We look for the pressure that brings the lattice parameter c of GaP (R-3m) to 18.75 Å, allowing a tolerance of 0.05 Å. The calculations use LDA in Quantum ESPRESSO 7.5. Since calculations could be done at 0, 4, 8 and 12 GPa only, the question must be answered among these values.

At 0 GPa, the starting point, the result is 18.89 Å. 4 GPa is the next choice: the value is too high, and pressure usually shortens the lattice parameters. It yields 18.64 Å. Neither 0 GPa nor 4 GPa gives a result within the tolerance, although 18.75 Å lies between their results and the two are adjacent settings. The best we can report is 4 GPa, with 18.64 Å. A linear estimate places the target near 2.2 GPa.